Search among crystals that contain gallium for a prescribed band gap

Target: a band gap of 0.50 eV within 0.08 eV, among 13 crystals that contain gallium. Each candidate was calculated individually with AM05 using VASP. All crystal structures were relaxed beforehand with PBE. The mean atomic mass of each candidate, known beforehand, is listed below.

| candidate | structure | mean atomic mass (u) |
|---|---|---|
| GaBAs2 | R3m | 57.59 |
| CsGaBrF2 | Imm2 | 64.11 |
| GaNi2Bi | Pmn2_1 | 99.02 |
| GaAgSeS | Cc | 72.16 |
| Ga2InSbAs2 | P3m1 | 87.64 |
| MnGaNi2 | I4/mmm | 60.51 |
| AlGa5P6 | Cm | 46.79 |
| ScGa2N3 | Cm | 37.74 |
| AlGaIn2O6 | R3 | 42.23 |
| Mn6GaInC2 | P4/mmm | 53.82 |
| Al2Ga3InN6 | Cm | 38.50 |
| ScAlGaN3 | P3m1 | 30.61 |
| Mn3GaC | Pm-3m | 49.31 |

For crystals that contain gallium, earlier results indicate that the band gap tends to be smaller when the mean atomic mass is higher. This was used to select the next candidate.

The search starts with GaNi2Bi, which gives 0.00 eV. Since the value falls short of the target, Ga2InSbAs2 was taken next because of its lower mean atomic mass of 87.64 u. The result is 0.00 eV. To raise the result, a candidate with a lower mean atomic mass was selected: GaAgSeS, with 72.16 u. It gives 0.49 eV. This crystal meets the criterion, and the search stops here.